### The basal-plane lattice thermal conductivity at 300 K of crystals of space group I-4m2: a targeted search

This page records a search among 9 crystals of space group I-4m2 for a basal-plane lattice thermal conductivity at 300 K of 31 W/(m K) (tolerance 1 W/(m K)). Each candidate was calculated individually with PET-OMat-S+D3(BJ) as implemented in UPET.

The Debye temperature of each candidate is known from earlier calculations and is listed in the table below.

```
candidate   elastic Debye temperature (K)
Zn2HgTe2Se                            190
Al2GaP2N                              554
Mg3TeSe2                              211
Al2GaAsP2                             435
NbGaO4                                416
MgZn2Te2Se                            214
Al2BAsP2                              519
NbAlO4                                554
Al2InAsP2                             372
```

For crystals of space group I-4m2, earlier results indicate that the basal-plane lattice thermal conductivity at 300 K is mostly higher where the Debye temperature is higher. The choice of candidates follows this tendency.

Starting with NbGaO4, the result is 6 W/(m K). The next candidate is Al2GaP2N, selected for its higher Debye temperature of 554 K, since the previous value was too low. Its result is 34 W/(m K). To lower the result, a candidate with a lower Debye temperature is needed. Al2BAsP2, at 519 K, gives 32 W/(m K). The result falls within the tolerance, so this crystal is the one that was looked for, and the search ends after three runs.